For Na3Sb (P6_3/mmc), we need the pressure at which its band gap comes to 2.38 eV within 0.01 eV. We find it with TASK runs in GPAW 26.7.0. Before these calculations, the crystal structures were relaxed with r2SCAN. The available settings are 0, 0.5, 1 and 1.5 GPa, and runs are limited to these.

At 0 GPa, the first result is 2.20 eV. Since the opening run used a limiting setting and its value was too low, only one side is left to try. Running 0.5 GPa next gives 2.26 eV.

From a straight line through the two latest results, the target should lie near 1.50 GPa. The closest setting, 1.5 GPa, gives 2.38 eV. The target of 2.38 eV is thus met within the tolerance after three runs.

Below is every run from this study, in chronological order.

| pressure (GPa) | band gap (eV) |
|---|---|
| 0 | 2.20 |
| 0.5 | 2.26 |
| 1.5 | 2.38 |